# Searching among crystals of space group Pmn2_1 for a given maximum zone-centre phonon frequency without LO shift

Which of 12 crystals of space group Pmn2_1 has a maximum zone-centre phonon frequency without LO shift of 204 cm⁻¹, give or take 10 cm⁻¹? To answer this, we calculate the maximum zone-centre phonon frequency without LO shift of one candidate after another, using MACE-MPA-0 in MACE. The following table shows the bulk modulus for each candidate, as obtained in earlier calculations.

| candidate | bulk modulus (GPa) |
|---|---|
| Ru2SbP | 160 |
| CuAg2Sn | 74 |
| HfNiSiGe | 97 |
| MnCoSeC | 91 |
| CoPdSiGe | 148 |
| NiCuAuSn | 121 |
| HfIr2MoSi2 | 240 |
| Ti2SiGe | 146 |
| FeCoB2 | 261 |
| ZrHfN | 176 |
| InPt2As | 133 |
| CoCuSi2 | 141 |

Among crystals of space group Pmn2_1, earlier results show that the maximum zone-centre phonon frequency without LO shift is mostly higher when the bulk modulus is higher, which gives us a sensible order in which to test the candidates. Our first choice is Ru2SbP. Its maximum zone-centre phonon frequency without LO shift is 328 cm⁻¹. The result lies above the target. Following the rule of thumb, we pick a crystal whose bulk modulus is lower, namely NiCuAuSn (121 GPa), and obtain 179 cm⁻¹. A straight line through the last two results puts the target at a bulk modulus of about 128 GPa. Nearest remaining: InPt2As (133 GPa), which gives 206 cm⁻¹. That makes this crystal the one sought, and no further candidates need to be checked.